### Locating the number of layers at which GeSnTeSe (Pmc2_1) attains a prescribed band gap

The question here is at which number of layers the band gap of GeSnTeSe (Pmc2_1) reaches 0.668 eV, within 0.010 eV, and calculations with rev-vdW-DF2 in VASP are used to answer it. At our disposal are runs at the settings 1, 2, 3 and 4 layers and at no others, and it is within this set that the answer has to be found.

At 2 layers, the starting point, the result is 0.736 eV. Being too high, this calls for a change of setting, but its direction cannot be told from one run. A second run at 1 layer gives 0.825 eV. As the result has moved away from the target, the search turns back to 3 layers, on the other side, where the result is 0.669 eV. With 0.669 eV at 3 layers, the target of 0.668 eV is met, and the search ends after three runs.